Which of 13 crystals that contain hafnium has a bulk modulus of 172.3 GPa, within 6.0 GPa? The bulk modulus is computed one candidate at a time with PET-OMat-S in UPET. The formation energy of every candidate is already known from previous calculations:

| candidate | structure | formation energy (eV/atom) |
|---|---|---|
| ZrHfN2 | Fdd2 | -1.774 |
| Hf2AlCu | P4/mmm | -0.234 |
| HfTiS4 | Pc | -1.254 |
| Zr2Hf3N5 | R-3m | -1.814 |
| HfNiGe | P6_3mc | -0.722 |
| HfTa2C3 | Cmcm | -0.788 |
| Zr2Hf3TiN6 | P2/m | -1.794 |
| Zr3HfNb2C3N3 | Pm | -1.260 |
| Zr2Hf2TiN5 | R-3m | -1.798 |
| HfCdN2 | I4_1/amd | -0.762 |
| HfGe2Sn | P-4m2 | 0.270 |
| HfWSi4 | Amm2 | -0.216 |
| HfTa2Si4Ge2 | C222 | -0.393 |

Going by past results for crystals that contain hafnium, those with a higher formation energy mostly show a lower bulk modulus, and the candidate is chosen accordingly.

First up: HfTa2C3, giving 284.2 GPa. Above the target. A higher formation energy is tried with HfGe2Sn (0.270 eV/atom), which gives 52.8 GPa. A linear estimate from the last two points gives a formation energy of about -0.276 eV/atom. Hf2AlCu (-0.234 eV/atom) is nearest and gives 115.6 GPa. Joining the last two results by a straight line, the target falls at a formation energy of about -0.689 eV/atom. Next is HfNiGe, at -0.722 eV/atom: 140.5 GPa. As the value fell short of the target, HfCdN2, whose formation energy is lower at -0.762 eV/atom, was calculated next and gave 170.7 GPa. That is the one, so no further candidates need to be checked.